Using PySCF with PBE0, we go through 15 crystals that contain oxygen, one at a time, to find a minimum direct gap of 3.487 eV within 0.200 eV. The crystal structures were relaxed beforehand with PBE.

The candidates and their mean atomic mass, which is known in advance, are as follows.

| candidate | mean atomic mass (u) |
|---|---|
| GeCO4 (F-43m) | 24.77 |
| BaTiO3 (cubic perovskite) | 46.64 |
| Li2O (antifluorite) | 9.96 |
| AlGaCu2O4 (P-3m1) | 35.97 |
| TiGeO4 (F-43m) | 30.75 |
| BaZrO3 (cubic perovskite) | 55.31 |
| GeO2 (rutile) | 34.88 |
| PbTiO3 (cubic perovskite) | 60.61 |
| CuBiO2 (P3m1) | 76.13 |
| GeSnO4 (Cmmm) | 42.56 |
| ScGaCu2O4 (P-3m1) | 38.22 |
| RbClO3 (R3m) | 33.78 |
| BaTiO3 (P4mm) | 46.64 |
| HfGeO4 (Cmmm) | 52.52 |
| TiO2 (Fd-3m) | 26.62 |

In earlier results for crystals that contain oxygen, mean atomic mass and minimum direct gap mostly move in opposite directions: a higher mean atomic mass tends to mean a smaller minimum direct gap.

The search begins with TiGeO4, which gives 6.678 eV. Too high. We move to PbTiO3, whose mean atomic mass is higher at 60.61 u, and get 3.427 eV. With this result within the tolerance, we have found our crystal after two runs in total.